Of 11 sheets that contain tellurium, which reaches an energy above the bulk of 0.286 J/m², within 0.010 J/m²? Calculations with vdW-DF-cx in SIESTA 5.4.2 answer this, one candidate at a time. Earlier calculations give the mean nearest-neighbour distance for each candidate, as follows.

| candidate | form | mean nearest-neighbour distance (Å) |
|---|---|---|
| SnBiSbTe4 | single layer | 3.094 |
| In4TeSeS2 | single layer | 2.611 |
| MoTe2 | single layer | 2.744 |
| In2Te3 | 2 layers | 2.954 |
| La2TeI2 | 2 layers | 3.201 |
| TaWTe2S2 | single layer | 2.545 |
| SnTeS | 2 layers | 2.767 |
| Pt3Te2Se4 | 2 layers | 2.600 |
| GeSnSb4Te8 | single layer | 3.027 |
| GeSb2Te3Se | single layer | 2.944 |
| MnBi2Te4 | single layer | 2.994 |

The choice is guided by earlier results for sheets that contain tellurium: a larger mean nearest-neighbour distance usually comes with a lower energy above the bulk.

The search starts with TaWTe2S2, which gives 0.552 J/m². This is too high, so the next candidate has a larger mean nearest-neighbour distance: SnBiSbTe4, with 3.094 Å. It gives 0.401 J/m². Too high. Next is a crystal with a larger mean nearest-neighbour distance: La2TeI2, at 3.201 Å. It gives 0.278 J/m². This meets the target within the tolerance, so the search ends here with this crystal.